Search among 8 crystals that contain aluminium for a minimum direct gap of 0.313 eV, within 0.070 eV. Each minimum direct gap is calculated separately, with revPBE in GPAW. The atomic positions and cells were relaxed with r2SCAN before this step. The mean atomic mass of each candidate is already known:

| candidate | structure | mean atomic mass (u) |
|---|---|---|
| ScAlCu2O4 | C2/m | 32.9 |
| AlIn2As3 | Imm2 | 80.2 |
| AlIn2P3 | Imm2 | 58.3 |
| Hf2TaAlO8 | I-4 | 57.7 |
| Al4AsP3 | Cm | 34.5 |
| GaAlAs2 | R3m | 61.6 |
| AlIn2Sb3 | Imm2 | 103.7 |
| AlIn2N3 | Imm2 | 49.8 |

In crystals that contain aluminium, the minimum direct gap is mostly smaller where the mean atomic mass is higher. Earlier results show this, and we use it to choose. For GaAlAs2, the first candidate, the calculation gives 1.004 eV. Too high. Next comes a crystal with a higher mean atomic mass, AlIn2As3 (80.2 u). Result: 0.435 eV. The last result is too high. So a crystal with a higher mean atomic mass is next: AlIn2Sb3, with 103.7 u. It gives 0.275 eV. This is the crystal that was sought.